Target: a minimum direct gap of 1.867 eV for HfSeS (single layer), within 0.010 eV, reached by adjusting the strain along a shortest lattice vector under uniaxial stress. Method: r2SCAN, in GPAW. Lattice and atomic positions were taken from an earlier relaxation carried out with PBEsol. Within this protocol, a run can be made at each of 0, +0.8, +1.6 and +3.2 %, and at no setting outside this list.

We begin at +3.2 %, which yields 1.680 eV. The starting setting was the most extreme one available, and the value it produced was too low. It follows that the answer must lie among the settings on one side only. The next step therefore takes +0.8 %, with the result 1.845 eV. The change was in the right sense but too small. A run further along, at 0 %, returns 1.902 eV. Settings 0 % and +0.8 % are adjacent, and their results enclose the target of 1.867 eV. Both miss it by more than the tolerance. The best available choice is +0.8 %, which gives 1.845 eV. A straight line between the two points crosses the target near +0.49 %.